### The shear modulus of crystals of space group R3m that contain phosphorus: locating a match

Among 11 crystals of space group R3m that contain phosphorus, which one has a shear modulus of 23 GPa (within 2 GPa)? We compute candidates singly with PBE in the unnamed code. From earlier calculations we already know the formation energy of every candidate. The table collects these values.

\begin{tabular}{lr}
\hline
candidate & formation energy (eV/atom) \\
\hline
Ga4SbAsP2 & -0.2844 \\
GaInBiP & -0.1021 \\
GaInSbP & -0.2079 \\
GaAlP2 & -0.5337 \\
GaIn3As2P2 & -0.2603 \\
In4SbAsP2 & -0.1702 \\
V2MnCoP2 & -0.6646 \\
Al4SbAsP2 & -0.4261 \\
Ti2GaNi2P & -0.7115 \\
AlIn3As2P2 & -0.3000 \\
In5AsP4 & -0.2375 \\
\hline
\end{tabular}

For crystals of space group R3m that contain phosphorus, earlier results link a higher formation energy mostly to a lower shear modulus. We pick candidates with this in mind.

The search begins with GaInSbP and obtains 30 GPa.

Too high, so we turn to a higher formation energy and pick In4SbAsP2 (-0.1702 eV/atom). The result is 24 GPa.

With this the target 23 GPa is reached, and this crystal is our answer. The search uses two runs.